At which biaxial strain in the (11-20) plane does the minimum direct gap of TeO3 (R-3c) reach 1.653 eV, within 0.020 eV? Calculations with MS-B86bl in VASP answer this. The data set covers -4.5, -3, -1.5 and 0 % and no other settings.

We start at 0 %. This gives 1.456 eV. The first result, from an end setting, was too low. Settings on one side are all that is left. We try -3 % next. The result is 1.831 eV. Drawing a straight line through the last two results puts the target near -1.6 %. The closest setting we can use is -1.5 %. The result is 1.646 eV. This is close enough to 1.653 eV. The search is complete.